Calculations with PBE in Quantum ESPRESSO 7.5 are used to determine the pressure at which the lattice parameter b of Fe2Co3Au3 (Pmmm) equals 3.73 Å, within 0.01 Å. The settings at which a calculation may be performed are restricted to 0, 4, 8 and 16 GPa.

First, the calculation is carried out at 0 GPa. The result is 3.83 Å.
The next setting is fixed by the observation that pressure usually shortens the lattice parameters. As the present value is too high, the run is made at 8 GPa. It gives 3.78 Å.
If the last two points are joined by a straight line, the target is met at roughly 16.0 GPa. At 16 GPa, the nearest setting that can be used, the result is 3.73 Å.
The target of 3.73 Å is thus met within the tolerance, and the search is complete after three runs.